**Share of Pt replaced by Pd needed for the target lattice parameter c of Pt2Mo (Immm)**

We look for the share of Pt replaced by Pd at which Pt2Mo (Immm) has a lattice parameter c of 2.7414 Å, within 0.0009 Å. All runs use PBEsol in GPAW. Calculations can be run at 0, 37.5, 62.5, 87.5 and 100 % and at no other settings.

At 0 %, the first run gives 2.7479 Å. Result of the first run: too high, at the end of the range of settings. The search therefore continues on the one remaining side, with 37.5 %, which gives 2.7439 Å. A straight line through the last two results meets the target at about 61 %, so we run at the nearest available setting, 62.5 %, and get 2.7393 Å. Neither 37.5 % nor 62.5 %, adjacent among the available settings, comes within tolerance of the target, although 2.7414 Å lies between their results. The nearer one is 62.5 % (2.7393 Å). Interpolating linearly, the target would be reached at about 51 %.